## The band gap of sheets that contain bismuth: locating a target value

This example searches among 13 sheets that contain bismuth. The goal is a band gap of 0.37 eV, within 0.03 eV. Each run calculates one candidate with LDA in VASP 6.6.1.

From earlier calculations, each candidate has a known mean nearest-neighbour distance. The table gives them.

```
candidate          form  mean nearest-neighbour distance (Å)
Bi3P4      single layer                                2.729
BiSb3Te6   single layer                                2.995
Bi2Se3         2 layers                                2.879
VBiC2      single layer                                2.006
GeBiSbS4   single layer                                2.642
GeBi2S4    single layer                                2.672
Bi2Te2S    single layer                                2.979
BiSbTeSe2  single layer                                2.851
BiSb3Se6   single layer                                2.793
BiSbS3         2 layers                                2.717
Bi3N4      single layer                                2.292
InBiSe3    single layer                                2.745
BiSBr      single layer                                2.807
```

Among sheets that contain bismuth, a larger mean nearest-neighbour distance mostly goes with a larger band gap. This is known from earlier results, and it guides our choice.

1. The search begins with GeBi2S4, which gives 0.00 eV.
2. This is too low. So we pick a crystal with a larger mean nearest-neighbour distance: Bi2Se3, with 2.879 Å. It gives 0.37 eV.

So this is the crystal we wanted. The search took two runs.